This memo describes a search for the pressure at which Li2TaNbO6 (P4/m) has a band gap of 2.155 eV, within 0.010 eV. Each run is a calculation with PBE in ABINIT. Runs are possible at 0, 5, 10 and 20 GPa and at no other setting.

The first run, at 0 GPa, gives 2.068 eV. The starting setting sat at the edge of what is available, and the value it produced is too low. That leaves only settings on one side. Running 5 GPa next gives 2.128 eV. The direction was right, but the step was not large enough. A run further on, at 10 GPa, gives 2.180 eV. The target of 2.155 eV falls between the results of neighbouring settings 5 GPa and 10 GPa. Neither of these is within the tolerance, and there is no setting in between, so the search stops here. The closer of the two is 10 GPa, with 2.180 eV. On a straight line between the two results, 2.155 eV would be reached at about 7.6 GPa.